The task: find the strain along [110] under uniaxial stress at which ZnIn2O4 (spinel) has a uniaxial stress of -3.2 GPa, to within 0.3 GPa. We compute with PET-OMAD-S in UPET. Runs are possible at -2, -1, +1 and +2 %, and at no other setting.

We start at +1 % and obtain 1.5 GPa. The current result is too high. We use the fact that more stretching needs more tensile stress and choose -2 % as the next setting. This run gives -3.2 GPa. That is close enough to the target -3.2 GPa, and the search ends. It takes two runs in total.